For Ga3In2Sb5 (Imm2), the strain along [100] under uniaxial stress that gives a density of 5.687 g/cm³ within 0.007 g/cm³ is determined with PBEsol, using VASP 6.6.1. No settings other than -3.6, -2.4, -1.2 and 0 % can be used for runs.

The initial calculation is performed at -1.2 % and yields 5.667 g/cm³. Because stretching a crystal usually lowers its density, and the value so far is too low, the search was moved to -3.6 %. A value of 5.736 g/cm³ was found. A linear estimate from the last two runs places the target at about -1.9 %. The run is made at -2.4 %, the nearest available setting, and gives 5.703 g/cm³. Neither -2.4 % nor -1.2 % gives a result within the tolerance, although the target of 5.687 g/cm³ lies between them and no setting exists between the two. The best of them is -2.4 %, at 5.703 g/cm³. A straight line between their results meets 5.687 g/cm³ at about -1.9 %.

A complete list of the runs, in the order in which they were carried out, is given below.

```
strain (%),density (g/cm³)
-1.2,5.667
-3.6,5.736
-2.4,5.703
```